### Which of the crystals that contain platinum has the minimum optical phonon frequency we want

Calculations with vdW-DF-cx in SIESTA, made one candidate at a time, are used to find which of 11 crystals that contain platinum reaches a minimum optical phonon frequency of 85.23 cm⁻¹, within 4.00 cm⁻¹.

The table that follows sets out the mean nearest-neighbour distance for each candidate, taken from earlier calculations.

| candidate | structure | mean nearest-neighbour distance (Å) |
|---|---|---|
| PtS2 | CdI2 type | 2.404 |
| PtRu | P4/nmm | 2.652 |
| LiMgPtSn | F-43m | 2.809 |
| Cu3Pt | Cu3Au type | 2.602 |
| Ga2Pt | antifluorite | 2.590 |
| AgPt | P4/nmm | 2.779 |
| NaPt2 | cubic Laves | 2.811 |
| HfPtSi | half-Heusler | 2.626 |
| Ni3Pt | Cu3Au type | 2.554 |
| PtSe2 | CdI2 type | 2.546 |
| PtTe2 | CdI2 type | 2.732 |

The choice is guided by what earlier results show for crystals that contain platinum: those with a larger mean nearest-neighbour distance mostly have a lower minimum optical phonon frequency.

The search opens with PtSe2, and the result is 168.68 cm⁻¹. To bring the value down, the next choice has a larger mean nearest-neighbour distance: PtRu, at 2.652 Å, giving 85.22 cm⁻¹. That settles it: this is the crystal that meets the target of 85.23 cm⁻¹.